Which of the crystals that contain tellurium has the wanted mean nearest-neighbour distance

I want to find which of 13 crystals that contain tellurium has a mean nearest-neighbour distance of 2.471 Å, within 0.020 Å. I calculate the mean nearest-neighbour distance one candidate at a time with r2SCAN+rVV10 in VASP 6.6.1. The mean atomic mass is already known for every candidate and is listed below.

| candidate | structure | mean atomic mass (u) |
|---|---|---|
| SiSnTe | P4/nmm | 91.5 |
| BTe | P-3m1 | 69.2 |
| Cr2SbTe | P-6m2 | 88.3 |
| Bi3SbTe4S2 | Cm | 132.3 |
| GeBi3SbTe7 | P3m1 | 142.9 |
| Sc3Ge2BiTe8 | Pm | 107.9 |
| WMo3Te6S2 | Imm2 | 108.5 |
| HgPbTe2 | P4/mmm | 165.7 |
| TiTeSe | P3m1 | 84.8 |
| CrSiTe3 | R-3 | 92.6 |
| WMo3TeSe3S4 | Pm | 80.4 |
| Ge2Bi2Te5 | P-3m1 | 133.5 |
| NbMoTeSe3 | P3m1 | 92.2 |

Earlier results for crystals that contain tellurium show that those with a higher mean atomic mass mostly have a larger mean nearest-neighbour distance. I use this to guide the choice. The first candidate is Ge2Bi2Te5, and its mean nearest-neighbour distance comes out as 3.013 Å. The result is too high. Next is TiTeSe, whose mean atomic mass is lower at 84.8 u, and it gives 2.621 Å. That is too high, so I take a crystal with a lower mean atomic mass: BTe, with 69.2 u. It gives 1.990 Å. The last two results define a straight line that reaches the target at a mean atomic mass of about 81.1 u. Of the candidates not yet calculated, WMo3TeSe3S4 (80.4 u) is closest, and its result is 2.460 Å. This crystal meets the target within the tolerance, and I stopped after four runs.